We sought the biaxial strain in the (001) plane at which the minimum direct gap of Ca2SiO4 (Pnma) reaches 4.431 eV, within 0.007 eV, using PBEsol calculations in CP2K. Prior to these calculations, all structures were relaxed with r2SCAN. Only the settings -4.5, -3, -1.5 and 0 % are accessible in the present set of runs.

We started at 0 %, which gives 4.308 eV.
-3 % was tried next, because the first run, made at the end of the range of settings, gave a value that was too low and left candidates on one side only. It gave 4.415 eV.
That step was correct in direction but too short. At -4.5 %, further on, the result is 4.449 eV.
Neither -4.5 % nor -3 %, which are neighbouring settings, gives a result within the tolerance, although the target of 4.431 eV lies between their values. The closest result is that of -3 %, namely 4.415 eV. A linear estimate between the two points gives about -3.7 %.